Which of 11 crystals that contain silicon has a band gap of 0.8 eV, within 0.1 eV? The band gap is calculated with PBEsol in GPAW, one candidate at a time.

The mean atomic mass of each candidate is already known:

\begin{tabular}{lrr}
\hline
candidate & structure & mean atomic mass (u) \\
\hline
SiGe & P2\_1 & 50.4 \\
Si3Ge4Sn & P-4m2 & 61.7 \\
W2Mo4Si3 & C2 & 92.9 \\
Si6GeC3 & Cm & 27.7 \\
Si2Ge3 & R3m & 54.8 \\
Si3Sn3N8 & Pm & 39.5 \\
Si3Ge3PbC & Cm & 65.2 \\
LaRu3SiGe & P6\_3/mmc & 90.5 \\
HfPd2Si2 & I4/mmm & 89.5 \\
HfSi2Ge3N8 & Pm & 40.3 \\
SiGeO4 & P321 & 27.5 \\
\hline
\end{tabular}

For crystals that contain silicon, earlier results link a higher mean atomic mass to a smaller band gap in most cases. The choice of the next candidate follows this trend. The first candidate is LaRu3SiGe, with a band gap of 0.0 eV. To raise the result, a crystal with a lower mean atomic mass is taken: Si3Ge3PbC (65.2 u). Its result is 0.0 eV. The result is too low. A crystal with a lower mean atomic mass follows, SiGe at 50.4 u, and gives 0.8 eV. Its result meets the target of 0.8 eV within the tolerance, and the search among the crystals ends.